**Ga2In2Sb3As (Cm): share of As replaced by P needed for a chosen density**

The question is at which share of As replaced by P the density of Ga2In2Sb3As (Cm) comes to 5.490 g/cm³, within 0.008 g/cm³. It is settled by PET-MAD-S 1.6+D3(BJ) calculations run in UPET 0.3.1. Calculations are available at 0, 33.3, 66.7 and 100 % and at no other settings.

A first calculation at 0 % yields 5.653 g/cm³. First run at an end of the range: too high. Remaining settings all lie on one side, and 33.3 % is next, with 5.599 g/cm³. The last step went the right way but not far enough, so the next run is at 66.7 %, further on. It gives 5.544 g/cm³. A straight line through the last two runs reaches the target at about 99 %. The nearest available setting is 100 %, which gives 5.487 g/cm³. The search ends with this run, as the result lies within the tolerance.